Adjusting strain along the line at right angles to a shortest lattice vector under uniaxial stress to reach a target film height for PbBi2Se4 (single layer)

Search over strain along the line at right angles to a shortest lattice vector under uniaxial stress for PbBi2Se4 (single layer): the film height should come to 10.53 Å within 0.01 Å. Calculations: WC, SIESTA. Calculations can be done at 0, +1, +2 and +3 % only.

At 0 % the calculation gives 10.65 Å. First run at an extreme setting: the value is too high. All remaining settings lie on one side of it. Next is +2 %, with a result of 10.57 Å.

From a linear estimate, the target lies at about +3.0 %. Running the nearest setting, +3 %: 10.52 Å. That is near enough to 10.53 Å, so the search ends after three runs.